The aim is to find the biaxial strain in the (0001) plane at which the band gap of LiYPCl (R3m) equals 1.997 eV to within 0.009 eV. Calculations were performed with PBE+D3(BJ) in VASP 6.6.1. Calculations are available only at 0, +0.75, +1.5 and +2.25 %.

The initial calculation at 0 % yields 1.875 eV.

An end setting was used first and its value is too low. Only one side is left to search, and +0.75 % comes next, with 1.938 eV.

A linear estimate based on the last two runs gives about +1.45 %. Of the available settings, +1.5 % is closest. It yields 1.998 eV.

This is within the tolerance, and the search ends after three runs.